Finding the pressure that gives HfPbSO2 (P4/mmm) the wanted volume per atom

The question was which pressure brings the volume per atom of HfPbSO2 (P4/mmm) to 15.9 Å³, give or take 0.1 Å³. I answered it with optB86b-vdW runs in VASP. We can only run it at 0, 3, 6 and 12 GPa.

The starting point was 6 GPa, which gave 16.5 Å³. The value so far is too high. We know that pressure lowers the volume per atom. So I tried 12 GPa next. It gives 15.9 Å³. This lies within the tolerance of the target. The search took two runs.